**Searching among crystals of three elements for a crystal with a chosen minimum direct gap**

Target for this search: a minimum direct gap of 3.736 eV, within 0.200 eV, among 10 crystals of three elements. Candidates are calculated in turn with PBEsol in Quantum ESPRESSO 7.5.

Earlier calculations already provide formation energy for all candidates, summarised in this table.

```
candidate     structure  formation energy (eV/atom)
Ga6InN7            R-3m                     -0.1060
MgCd2F6           P-3m1                     -2.5631
MgHfO3              R32                     -3.2207
SnSiO4              I-4                     -2.0993
TaRuP      half-Heusler                     -0.5436
YAlSe3             Imma                     -1.2043
Si3GeO8             R3m                     -2.5200
LaNbS4             C2/c                     -1.4190
MgMoN2         P6_3/mmc                     -1.0768
Hf2SN2         P6_3/mmc                     -1.9204
```

Guiding the choice is a rule from earlier results for crystals of three elements: as formation energy rises, minimum direct gap mostly falls.

The first candidate is Ga6InN7, with a minimum direct gap of 0.777 eV. The value lies below the target. A candidate with a lower formation energy is needed. Hf2SN2, at -1.9204 eV/atom, gives 1.940 eV. Since the result is too low, MgHfO3 is chosen next for its lower formation energy of -3.2207 eV/atom, and it gives 4.731 eV. From the last two results, a straight line points to a formation energy of about -2.7571 eV/atom. Closest to that is MgCd2F6, with -2.5631 eV/atom, which gives 3.745 eV. Here the result is within the tolerance around the target 3.736 eV, so this is the crystal sought.